## Candidates among films with (101) faces for a wanted electron affinity

The target was an electron affinity of 3.35 eV, within 0.20 eV. The candidates were 14 films with (101) faces. I calculated one at a time, with PBE in VASP.

These are the band gaps from earlier calculations, one per candidate.

```
candidate        crystal structure    film  band gap (eV)
InTe(101)                   I4/mcm  11.1 Å            0.5
HfO2(101)                 P4_2/nmc  11.9 Å            4.2
MgF2(101)                   rutile   5.2 Å            5.9
Cu2HgI4(101)                 I-42m   5.6 Å            1.2
In2CdSe4(101)                I-42m  15.9 Å            0.9
Bi2SO2(101)                 I4/mmm  11.1 Å            1.7
SnO2(101)                   rutile  10.8 Å            0.6
Cu2GeO4(101)                 I-42m   4.1 Å            0.2
NaGaSe2(101)                I4/mcm   7.4 Å            1.9
Cs2SnI4Br2(101)             I4/mmm  13.6 Å            0.7
Bi2TeO2(101)                I4/mmm   7.7 Å            0.9
PtS(101)                  P4_2/mmc   9.2 Å            0.3
TlSe(101)                   I4/mcm   8.1 Å            1.0
CO2(101)                  P4_12_12   9.9 Å            4.7
```

The choice follows a trend seen for films with (101) faces: where the band gap is larger, the electron affinity is mostly smaller. The first candidate was In2CdSe4(101). Its electron affinity came out at 4.90 eV. The value was too high, so the next candidate needed a larger band gap. NaGaSe2(101) has 1.9 eV. Its result was 3.49 eV. This one fits, so I stopped here.